# Screening crystals of space group I4/mmm that contain nickel by elastic constant C13

Using MACE-MPA-0 in MACE, we calculate the elastic constant C13 of 9 crystals of space group I4/mmm that contain nickel one after another until one reaches 163.83 GPa within 3.00 GPa.

For each candidate, the formation energy is known from earlier calculations and appears in the table below.

```
candidate  formation energy (eV/atom)
Fe2CoNi2                        0.009
V7Ni                           -0.042
NiCu2Ru                         0.265
Ni2PdSi6                       -0.288
MnCo5Ni2                        0.004
NiCuIr2                         0.152
NiAgSn                         -0.008
Fe4Ni4Ir                       -0.029
NiAuSn                         -0.115
```

Earlier results for crystals of space group I4/mmm that contain nickel show that those with a higher formation energy mostly have a higher elastic constant C13, and this trend guides the choice among the candidates.

The search begins with NiCuIr2, which yields 215.29 GPa.

This is too high, so we turn to a crystal with a lower formation energy: Fe4Ni4Ir, with -0.029 eV/atom, gives 156.57 GPa.

A linear estimate from the last two points suggests a formation energy near -0.007 eV/atom. The closest remaining candidate is NiAgSn, at -0.008 eV/atom, giving 59.66 GPa.

With NiAgSn, the result moves the wrong way, against the rule of thumb. This means formation energy does not account for everything, and we go on with the search. Being below the target, this points to a crystal with a higher formation energy, and Fe2CoNi2, at 0.009 eV/atom, yields 164.12 GPa.

This crystal meets the requirement, and no further candidates need checking.